### Finding a suitable band gap among crystals that contain aluminium

We have 13 crystals that contain aluminium and want one whose band gap is 1.28 eV, give or take 0.10 eV. The band gap is calculated with VASP at the HSE06 level, one crystal at a time.

The table below lists the formation energy of each candidate, taken from earlier calculations.

| candidate | structure | formation energy (eV/atom) |
|---|---|---|
| AlCdAgTe3 | Cm | -0.507 |
| AlPt | CsCl type | -1.103 |
| AlCuTe2 | I-42d | -0.513 |
| Y2AlCu3O6 | C2/m | -2.392 |
| AlGa3Ru2 | C2 | -0.646 |
| Mg2AlCuTe4 | I-42m | -0.756 |
| LaAlCu2O4 | C2/m | -2.145 |
| Al5In3Sb4As4 | Cm | -0.193 |
| AlAuSe2 | I-42d | -0.609 |
| AlSb | NiAs type | -0.019 |
| AlAuS2 | R-3m | -0.827 |
| AlGaCu2Se4 | I-4 | -0.733 |
| SrZrAl2O6 | R32 | -3.151 |

Among crystals that contain aluminium, a higher formation energy has mostly gone with a smaller band gap in earlier results, and this helps us decide what to try next.

The search starts with Al5In3Sb4As4, for which we obtain 0.76 eV. That falls short of the target, so we choose a candidate with a lower formation energy, namely AlCuTe2 at -0.513 eV/atom. The calculation gives 2.20 eV. A linear estimate from the last two results suggests a formation energy of about -0.309 eV/atom. Among those left, AlCdAgTe3 is nearest at -0.507 eV/atom. Its result is 1.28 eV. The result is near enough to 1.28 eV, and this crystal is the one we wanted.